## SiO2 (P3_221): pressure required for a given minimum direct gap

Objective: a minimum direct gap of 6.59 eV ± 0.01 eV for SiO2 (P3_221), reached by adjusting the pressure. Method: PBEsol, run in PySCF. Only 0, 1.5, 3 and 6 GPa are available as settings for the runs.

Starting at 0 GPa, the result is 6.52 eV. Setting 1.5 GPa was chosen next. The first run, at the end of the available range, had given a value below the target, which leaves only settings on one side. The run with 1.5 GPa gives 6.57 eV.

The value moved toward the target without reaching it. A run further on, at 6 GPa, yields 6.67 eV. A straight line through the last two runs reaches the target at about 2.4 GPa. The nearest available setting, 3 GPa, gives 6.62 eV. No available setting meets the target. Settings 1.5 GPa and 3 GPa are adjacent and bracket 6.59 eV, yet both miss it by more than the tolerance. Closest result: 1.5 GPa, with 6.57 eV. A straight line between the two results crosses the target near 2.1 GPa.